### Search over pressure for a prescribed lattice parameter c in ZnCo3NiCu3 (P-6m2)

Calculations with PBEsol in GPAW were used to find the pressure that brings the lattice parameter c of ZnCo3NiCu3 (P-6m2) to 4.097 Å within 0.003 Å. Calculations are available only at 0, 2, 4, 6 and 8 GPa.

The search starts at 0 GPa, with a result of 4.141 Å. Because pressure usually shortens the lattice parameters and the present value is too high, setting 4 GPa was taken next. It gave 4.112 Å. The last two results, connected by a straight line, meet the target at about 6.1 GPa. At 6 GPa, the closest available setting, the result is 4.098 Å. With this result inside the tolerance, the search is complete. It required three runs.